We want to find the biaxial strain in the (001) plane at which SiGeN2O (Cm) has a minimum optical phonon frequency of 202.8 cm⁻¹, within 0.5 cm⁻¹. The runs are done with PET-OMat-S in UPET 0.3.1. Keep in mind that calculations are available only at -1.5, -1, -0.5 and 0 %, so the answer has to be one of these settings.

The first run, at 0 %, gives 211.9 cm⁻¹. Result of the first run, at an extreme setting: too high. Settings on one side are therefore excluded, and -0.5 % is run next. It gives 210.0 cm⁻¹. Not far enough yet. A run further along, at -1 %, yields 202.9 cm⁻¹. This is within the tolerance, so the search stops here.

All runs discussed so far are collected below in the order in which they were made.

```json
[
  {"strain (%)": 0, "min. optical phonon at Γ (cm⁻¹)": 211.9},
  {"strain (%)": -0.5, "min. optical phonon at Γ (cm⁻¹)": 210.0},
  {"strain (%)": -1, "min. optical phonon at Γ (cm⁻¹)": 202.9}
]
```